Target effective hole mass within crystals that contain selenium

Which of 11 crystals that contain selenium has an effective hole mass of 0.258 mₑ within 0.009 mₑ? Effective hole mass is calculated one candidate at a time with rSCAN in VASP.

From previous calculations, the candidates have the following band gaps:

```
candidate     structure  band gap (eV)
ZnSe        zinc blende            1.8
Tl3AsSe3            R3m            1.0
MgCd4Se5          I-4m2            1.3
AlGaCu2Se4          I-4            1.0
MgZnSeS            P3m1            2.5
CaZnSeS            P3m1            2.3
Cd5Se4S             R3m            1.0
CdPb3Se4           C2/m            1.1
LiGaSe2           I-42d            2.7
SrSe          rock salt            2.6
CaSe          rock salt            2.5
```

In earlier results for crystals that contain selenium, band gaps and effective hole masses mostly rise together: a larger band gap usually means a larger effective hole mass. This guides the choice.

First candidate: MgZnSeS, 0.454 mₑ. The value is above the target, so the next candidate has a smaller band gap. This is CdPb3Se4 (1.1 eV), which gives 0.252 mₑ. This crystal is the one looked for, and the search ends here.